## Matching a required transverse speed of sound within a set of crystals of two elements

For 9 crystals of two elements, the aim is to find one with a transverse speed of sound of 1.5 km/s (tolerance 0.1 km/s). The transverse speed of sound was obtained one candidate at a time, using HSE06 in the unnamed code. The following table lists the previously calculated mean nearest-neighbour distance of each candidate.

```
candidate    structure  mean nearest-neighbour distance (Å)
HfN          rock salt                               2.2606
CoSi2         fluorite                               2.2934
CdS        zinc blende                               2.5486
LaS          rock salt                               2.9284
ThBi         NiAs type                               3.2639
ThBi         CsCl type                               3.3966
BaS          rock salt                               3.2041
RhSn2         fluorite                               2.7359
CoGe2         fluorite                               2.4139
```

Earlier results for crystals of two elements indicate that those with a larger mean nearest-neighbour distance mostly have a lower transverse speed of sound, and the choice was guided by this.

1. Starting with CdS, a value of 2.0 km/s is found.
2. Too high a value is obtained, so the search moves to a larger mean nearest-neighbour distance. RhSn2, at 2.7359 Å, gives 2.0 km/s.
3. As the result is above the target, LaS was chosen next for its larger mean nearest-neighbour distance (2.9284 Å). This gives 2.7 km/s.
4. Contrary to the rule of thumb, LaS moved the result away from the target. Mean nearest-neighbour distance alone does not decide the outcome, and the search goes on. To bring the result down, ThBi (CsCl type) was tried, having a larger mean nearest-neighbour distance of 3.3966 Å. It gives 1.6 km/s.

With the target of 1.5 km/s matched within tolerance, the search ends at this crystal after four runs.